Task: find which of 8 crystals of four elements has a density of 6.0 g/cm³, within 0.2 g/cm³. The density is calculated for one candidate at a time, with PBEsol in Quantum ESPRESSO 7.5.

The table lists the known mean atomic mass of each candidate.

```
candidate           mean atomic mass (u)
ZrRuPb2O6 (P4/mmm)                 70.27
Ti2NbVN4 (R3m)                     36.95
CsKHfF6 (P3m1)                     51.61
HfTiWSi6 (P2)                      64.30
CaFeSi2O6 (C2/c)                   24.81
TaNb3As2N2 (Cm)                    79.69
ZrHfCN (Pm)                        73.93
Mo2Si2CN (Cmmm)                    45.68
```

Earlier results on crystals of four elements are used here. In that group, the density is mostly higher where the mean atomic mass is higher.

1. Start: Mo2Si2CN, with a density of 6.6 g/cm³.
2. Above target. Next candidate: Ti2NbVN4, whose mean atomic mass is lower at 36.95 u. Result: 6.5 g/cm³.
3. The result is above target. We move to a lower mean atomic mass and pick CaFeSi2O6 (24.81 u). Result: 3.7 g/cm³.

The search ends here without a match. The expected mean atomic mass lies between 24.81 u and 36.95 u. This follows from the data collected and the rule used to pick candidates. The untried candidates all lie outside this range. Ti2NbVN4 came closest, with 6.5 g/cm³.